MnFeCo (I4mm): finding the strain along [100] under uniaxial stress that gives the wanted uniaxial stress

Using MEAM in LAMMPS 22 Jul 2025, I searched for the strain along [100] under uniaxial stress at which MnFeCo (I4mm) has a uniaxial stress of -0.935 GPa, to within 0.080 GPa. The available runs cover -2, -1, +1 and +2 % and nothing in between.

The first run, at -1 %, gives -0.444 GPa.

With the value too high, I used what is known from physics: more stretching needs more tensile stress. That pointed me to -2 %, and the run gave -0.988 GPa.

This result meets the target within the tolerance, and two runs were enough.

Between the runs, the interpolated setting for exactly -0.935 GPa is about -1.90 %.